Which of 11 crystals of space group I-4 has a minimum direct gap of 6.648 eV, within 0.200 eV? The minimum direct gap is calculated with HSE06@PBE in GPAW 26.7.0, one candidate at a time. All structures had been relaxed with PBE first. The mean atomic mass, already known, is listed for each candidate:

```
candidate   mean atomic mass (u)
NaGe2BiP4                     63
Al4GaP5                       33
Ga2HgTe4                     121
GaPO4                         27
ZrHfSiGeO8                    42
GaInAg2S4                     66
ZrGeSn2O8                     44
SiO2                          20
Ca2WMoO8                      41
ZnAl2Se4                      62
SnCO4                         32
```

Earlier results for crystals of space group I-4 show that those with a higher mean atomic mass mostly have a smaller minimum direct gap. This guides the choice. The first run, for ZrHfSiGeO8, gives 6.285 eV. The result is too low. Al4GaP5, with the lower mean atomic mass of 33 u, follows and gives 2.812 eV. Against the rule of thumb, Al4GaP5 lands further from the target. Mean atomic mass alone does not decide, and the search goes on. To raise the value, you take SiO2, with a lower mean atomic mass (20 u), and obtain 7.436 eV. Linear estimate from the last two results: mean atomic mass about 22 u. Closest remaining: GaPO4 at 27 u, result 6.748 eV. The result meets 6.648 eV within the tolerance, and this crystal is the one looked for.